Net spin moment per atom of AuPdPt2 (Pmm2) as a function of share of Pt replaced by Ni

Here the net spin moment per atom of AuPdPt2 (Pmm2) should come out at 0.35 μB, within 0.01 μB. The unknown is the share of Pt replaced by Ni. We search for it with PBE runs in VASP. We can only run the calculations at 25, 50, 75 and 100 %.

The first run is at 50 %. It gives 0.30 μB. This falls short of the target. One result alone does not show the direction, so the next run is at 75 %. It returns 0.31 μB.

Closer, but not there yet. Going further, to 100 %, gives 0.36 μB. That lies within the tolerance. The search is complete after three runs.